# Longitudinal speed of sound as a selection criterion for crystals of two elements

From a set of 11 crystals of two elements, a crystal with a longitudinal speed of sound of 5.0 km/s is sought, with a tolerance of 0.2 km/s. The longitudinal speed of sound is computed for one candidate at a time using MACE-MPA-0 in MACE 0.3.16.

The mean atomic mass is already known for each candidate and is listed in the following table.

| candidate | mean atomic mass (u) |
|---|---|
| WB4 (Immm) | 45 |
| CuCl (wurtzite) | 49 |
| Ni2As (P-62m) | 64 |
| CuPt8 (I4/mmm) | 180 |
| Al2Co (antifluorite) | 38 |
| PdSe2 (Pa-3) | 88 |
| HfN (zinc blende) | 96 |
| FeNi (P4/mmm) | 57 |
| CaGa5 (F-43m) | 65 |
| GeSe (rock salt) | 76 |
| NbO2 (Pa-3) | 42 |

For crystals of two elements, previous results indicate that the longitudinal speed of sound is mostly lower where the mean atomic mass is higher. The next candidate is chosen on this basis. The search begins with WB4. Its longitudinal speed of sound is calculated to be 7.7 km/s. Since the result exceeds the target, the next candidate should have a higher mean atomic mass. HfN, at 96 u, is selected and yields 4.9 km/s. This crystal meets the criterion, and no further candidates need to be examined.